This section describes a search among 12 crystals of space group P4/mmm for a formation energy of −2.6361 eV/atom, within a tolerance of 0.1000 eV/atom. Each candidate was calculated in turn with RPBE as implemented in SIESTA 5.4.2. The table below gives the mean nearest-neighbour distance for each candidate, as obtained in earlier calculations.

```
candidate   mean nearest-neighbour distance (Å)
KNaTa2O6                                  2.171
TiPbSO2                                   2.273
K2TaNbO6                                  2.191
HfPbSO2                                   2.362
RbLaHf2O6                                 2.249
HfTiCN                                    2.220
Zr2CuPt                                   2.879
Co2PtRuSi8                                2.367
RhW                                       2.768
FeNiPt2                                   2.693
RbLaZr2O6                                 2.263
WMo                                       2.760
```

Among crystals of space group P4/mmm, a larger mean nearest-neighbour distance mostly goes with a higher formation energy, according to earlier results. This guides which candidate to try next.

Starting with HfPbSO2, we obtain a formation energy of −1.9477 eV/atom. This is above the target, so we turned to HfTiCN, whose mean nearest-neighbour distance of 2.220 Å is smaller. Its result is −1.3290 eV/atom. Here the rule of thumb does not hold: HfTiCN moves the result away from the target. Other factors besides the mean nearest-neighbour distance evidently matter, and the search continues. Since the result is too high, we moved to a smaller mean nearest-neighbour distance and calculated KNaTa2O6 (2.171 Å), obtaining −2.5917 eV/atom. This meets the target: KNaTa2O6 gives −2.5917 eV/atom. In total, three runs were made.